Finding a crystal with a set maximum zone-centre phonon frequency without LO shift among crystals of space group Immm

Among 13 crystals of space group Immm, one with a maximum zone-centre phonon frequency without LO shift of 119.5 cm⁻¹ is sought. The tolerance is 20.0 cm⁻¹. Calculations use PET-MAD-S 1.6 in UPET 0.3.1 and cover one candidate per run.

Input data: the volume per atom of each candidate, from earlier calculations.

| candidate | volume per atom (Å³) |
|---|---|
| Cd2HgF6 | 13.40 |
| Ba3Al2Pb2 | 36.93 |
| HfNb4N5 | 11.00 |
| Zr2NbCN2 | 11.98 |
| CsO | 26.25 |
| Y2In3N5 | 13.44 |
| Hf3CN2 | 11.94 |
| ZrTi4N5 | 10.12 |
| Y2Al3N5 | 11.13 |
| Y2Ga3N5 | 11.71 |
| Hf3Si4N7 | 9.81 |
| SnPb2Se3 | 28.92 |
| Ag2PdO2 | 13.69 |

Earlier results cover crystals of space group Immm. Within this group, the maximum zone-centre phonon frequency without LO shift is mostly lower when the volume per atom is larger. This trend guides the next choice. The search starts with HfNb4N5. The calculated maximum zone-centre phonon frequency without LO shift is 598.0 cm⁻¹. Too high. The next pick is SnPb2Se3, whose volume per atom is larger, at 28.92 Å³. It gives 126.0 cm⁻¹. This is the crystal looked for. The search concludes.